Question: which of 9 crystals of two elements has a density of states near the Fermi level of 0.55 states/eV per atom, within 0.01 states/eV per atom? We calculate the density of states near the Fermi level with rev-vdW-DF2 in VASP 6.6.1, one candidate at a time. Structure relaxation was done separately, with rVV10.

Each candidate with its mean atomic mass, which we already have:

| candidate | structure | mean atomic mass (u) |
|---|---|---|
| In3Ge2 | R-3m | 98 |
| Sn2C3 | R3m | 55 |
| Sn2C3 | R-3m | 55 |
| Ge2Sn3 | R-3m | 100 |
| Si2C3 | R-3m | 18 |
| Ge2Pb3 | R-3m | 153 |
| Ga3Ge2 | R-3m | 71 |
| Ge2C3 | R-3m | 36 |
| Si3Ge2 | R-3m | 46 |

Earlier results for crystals of two elements show that those with a higher mean atomic mass mostly have a higher density of states near the Fermi level. That guides the choice here.

The first crystal calculated is In3Ge2. Result: 0.49 states/eV per atom.

The value falls short. A higher mean atomic mass should help, so Ge2Sn3, at 100 u. It gives 0.54 states/eV per atom.

This is the crystal that was sought, with a value matching 0.55 states/eV per atom.